# Search among crystals that contain cadmium for a target band gap

Of 10 crystals that contain cadmium, one was sought with a band gap of 0.648 eV, within 0.030 eV. The band gap was calculated candidate by candidate, using PBEsol in GPAW. Structures used here came from an earlier relaxation with LDA.

Candidates, with their mean atomic mass already known:

| candidate | structure | mean atomic mass (u) |
|---|---|---|
| CdCu2O4 | I4_1/amd | 43 |
| MgZn2CdO4 | P3m1 | 41 |
| CdHg3Te4 | Pm-3m | 153 |
| ZnCd2Te2Se | Imm2 | 104 |
| MgZn2CdO4 | P-4m2 | 41 |
| Cd3HgTe4 | Pm-3m | 131 |
| CdTe | rock salt | 120 |
| Zn3CdSe3S | R3m | 72 |
| HgCdTe2 | P4/mmm | 142 |
| CdCoSb2S2 | Pm | 80 |

Guide for the choice: in earlier results for crystals that contain cadmium, those with a higher mean atomic mass mostly had a smaller band gap.

First candidate: Zn3CdSe3S. Its band gap came out as 1.231 eV. Too high, so a crystal with a higher mean atomic mass was taken next: Cd3HgTe4 (mean atomic mass 131 u). It gave 0.000 eV. The last two results, joined by a straight line, placed the target near a mean atomic mass of 100 u. The nearest candidate left, ZnCd2Te2Se at 104 u, was run next and gave 0.642 eV. That matched the target of 0.648 eV within the tolerance, and the search among crystals stopped here.